For 11 crystals of three elements, the question is which one has an effective hole mass of 0.59 mₑ within 0.03 mₑ. Runs use TASK with GPAW, one crystal at a time. Structures used here come from an earlier relaxation with HSE06.

The table lists the band gap of every candidate, taken from earlier calculations.

| candidate | structure | band gap (eV) |
|---|---|---|
| Ba3Se2S | Immm | 3.464 |
| ScCuS2 | R-3m | 1.909 |
| MgPbP2 | I-42d | 1.318 |
| SnPb5Te6 | C2/m | 1.278 |
| Sr3PbO4 | Pm-3m | 2.470 |
| GaCuSe2 | I-42d | 1.014 |
| Ba5TeSe4 | I4/m | 3.276 |
| ScCuSe2 | R-3m | 1.663 |
| BaSr3O4 | Pm-3m | 3.967 |
| Ca2HfO4 | I4/mmm | 4.938 |
| GePb3Te4 | R3m | 1.506 |

Earlier results for crystals of three elements show that those with a larger band gap mostly have a larger effective hole mass. This trend guides the choice of candidates, and it applies only to crystals of three elements.

First candidate: BaSr3O4, giving 0.94 mₑ. Above target, so a smaller band gap is needed. Sr3PbO4, at 2.470 eV, gives 0.21 mₑ. A linear estimate through the last two points gives a band gap of about 3.249 eV, so Ba5TeSe4, at 3.276 eV, is next. It yields 0.58 mₑ. This crystal is the one that was looked for. No further candidates are checked.